### Exercise: adjusting the biaxial strain in the (001) plane to set the band gap of La3YO6 (Pm)

Using VASP 6.6.1 with PBEsol, we search for the biaxial strain in the (001) plane at which the band gap of La3YO6 (Pm) equals 3.724 eV within 0.005 eV. The set of available settings is limited to -1.5, -1, -0.5 and 0 %.

We start at 0 %, which gives 3.750 eV.

At the extreme setting the value is too high. With no setting further out to try, the search has to continue on the opposite side, and -0.5 % is the next candidate. Its result is 3.724 eV.

This result is close enough to the target, so no further runs are needed.